Screening crystals that contain selenium for a given effective hole mass

Sought: a crystal among 14 crystals that contain selenium with an effective hole mass of 0.157 mₑ, to within 0.020 mₑ. Calculations use PBE+D3(BJ) in CP2K 2026.2, one candidate after another.

Earlier calculations give the minimum direct gap of each candidate, as listed below.

\begin{tabular}{lrr}
\hline
candidate & structure & minimum direct gap (eV) \\
\hline
Ag2SnPbSe4 & I-4 & 1.04 \\
LiAlSe2 & R3m & 0.84 \\
GeSbSe & Pnna & 0.84 \\
ZnCdTeSe & Pmm2 & 0.52 \\
Ga2SeS & P6\_3mc & 1.16 \\
Sn5Se2S8 & P-3m1 & 1.18 \\
SrLi4Se2F2 & P4/mmm & 1.53 \\
Sb2Se3 & Pnma & 0.80 \\
Zn3Te2Se & P3m1 & 0.59 \\
Sn5Se2S8 & P3m1 & 1.07 \\
Al2SeS & P-6m2 & 2.28 \\
GaInSe2 & R3m & 0.32 \\
GaIn3TeSe3 & P3m1 & 0.32 \\
ZnSnSe2 & R3m & 0.67 \\
\hline
\end{tabular}

Within crystals that contain selenium, minimum direct gap and effective hole mass mostly rise together in earlier results, with a larger minimum direct gap giving a larger effective hole mass. This guides which candidate comes next.

First up is SrLi4Se2F2, with a result of 0.370 mₑ. That is too high, so a crystal with a smaller minimum direct gap comes next: Ag2SnPbSe4, with 1.04 eV. It gives 0.707 mₑ. Against expectation, the value for Ag2SnPbSe4 moves off target. Other factors besides minimum direct gap play a part, and the search goes on. Since the value is too high, GaInSe2 follows, with its smaller minimum direct gap of 0.32 eV. The result is 0.118 mₑ. Too low, so the search moves to a larger minimum direct gap. Zn3Te2Se, at 0.59 eV, gives 0.213 mₑ. By a straight line through the last two results, the target lies at a minimum direct gap of roughly 0.43 eV. Next is ZnCdTeSe (0.52 eV), with a result of 0.144 mₑ. This crystal meets the target within the tolerance, which ends the search.